Adjustment of share of Ge replaced by Si to meet a volume per atom specification for GeC (rock salt)

The task is to locate the share of Ge replaced by Si at which GeC (rock salt) reaches a volume per atom of 8.86 Å³, with a tolerance of 0.10 Å³. Calculations were done with PBE in VASP 6.6.1. Runs are available only at 0, 25, 50, 75 and 100 %.

Run 1 was made at 100 % and gave 8.34 Å³.

Run one was made at the end of the range and returned too low a value. That leaves settings on one side only. 50 % comes next and gives 9.51 Å³.

A straight line through the last two runs reaches the target at about 78 %. The nearest available setting is 75 %, which gives 8.92 Å³.

The result meets the target (8.86 Å³) within tolerance. Search complete.